For NaI (rock salt), a band gap of 4.70 eV is wanted, within 0.01 eV. The biaxial strain in the (001) plane that gives it is found from HSE06@PBE calculations in GPAW. For the structures, an earlier relaxation with PBEsol was used. Only the settings -1.2, 0, +1.2 and +2.4 % are available for runs.

A first run at 0 % gives 4.65 eV. Too low a value is obtained. One run does not show the direction. A second run is therefore made at +2.4 %, with 4.52 eV. From a linear estimate, the target is expected near −0.9 %. So −1.2 % is used, as the closest setting. The result is 4.70 eV. The tolerance is met, so no further runs are needed.